Which of 13 crystals of space group Pm-3 has a formation energy of −0.2158 eV/atom, within 0.0100 eV/atom? We calculate the formation energy for one candidate at a time with LDA in GPAW.

The table below shows the volume per atom of each candidate, as found in earlier calculations.

| candidate | volume per atom (Å³) |
|---|---|
| IrW7 | 15.28 |
| Nb6SnPb | 17.92 |
| AlMo6Si | 14.32 |
| Nb6GaGe | 16.28 |
| Mo6SiGe | 14.25 |
| Nb6AuPt | 16.71 |
| AlMo6Ge | 14.52 |
| Ta7Ir | 16.91 |
| Ta6SnSb | 17.63 |
| Nb6InCd | 17.54 |
| AlGaMo6 | 14.54 |
| AlMo6Sn | 15.25 |
| IrMo7 | 14.96 |

Earlier results on crystals of space group Pm-3 show volume per atom and formation energy rising together in most cases. So a larger volume per atom points to a higher formation energy.

Starting with Nb6GaGe, we obtain −0.2781 eV/atom.

This lies below the target. We move to a larger volume per atom and pick Ta7Ir (16.91 Å³). It gives −0.2154 eV/atom.

That matches the target of −0.2158 eV/atom. The search ends here.